Step by step: choosing the share of As replaced by P for a wanted Poisson's ratio in LiZnAs (half-Heusler)

In this example we wanted to know at which share of As replaced by P the Poisson's ratio of LiZnAs (half-Heusler) reached 0.178, within 0.001. We answered this with r2SCAN calculations in the unnamed plane-wave code. We restricted ourselves to 0, 25, 50, 75 and 100 %, because no calculations could be carried out at any other setting.

At 25 %, the first calculation gave 0.190. The value was above the target, but a single run did not show the direction to move in. We tried 0 % next and got 0.194. The last two runs defined a straight line, which met the target at about 100 %. We chose 100 % as the nearest setting, and it gave 0.178. Since this was close enough to the target of 0.178, no further runs were needed.